CsAu (CsCl type): setting the volume per atom by changing the pressure

At which pressure does the volume per atom of CsAu (CsCl type) reach 32.787 Å³, within 0.300 Å³? Calculations with r2SCAN in VASP answer this. Only the values 0, 1, 2 and 4 GPa can be sampled in the calculations.

A first run at 2 GPa yields 35.202 Å³. The last value was too high. It is known that pressure lowers the volume per atom. This points to 4 GPa as the next setting. The run gave 32.767 Å³. The value is within the tolerance. No further runs are needed. The search took two runs. By interpolation, the value would be exactly 32.787 Å³ at about 3.98 GPa.